# Tuning the lattice parameter a of ZnSiN2 (R3m) by changing the pressure

In this example we wanted to know at which pressure the lattice parameter a of ZnSiN2 (R3m) reached 2.984 Å, within 0.003 Å. We answered this with r2SCAN calculations in the unnamed code. We could only run calculations at 0, 5, 10 and 15 GPa, so we limited the search to these settings.

Our first run was at 5 GPa. It gave 3.027 Å. At this point the value was too high. We knew that pressure usually shortens the lattice parameters, so we chose 10 GPa as the next setting, on the side that this pointed to. It gave 3.004 Å. From the last two points, a straight line gave about 14.3 GPa for the target. The nearest available setting was 15 GPa. It gave 2.983 Å. This was within the tolerance, so the search stopped here.

The following table summarizes each run described above, from the first to the last.

```
pressure (GPa),a (Å)
5,3.027
10,3.004
15,2.983
```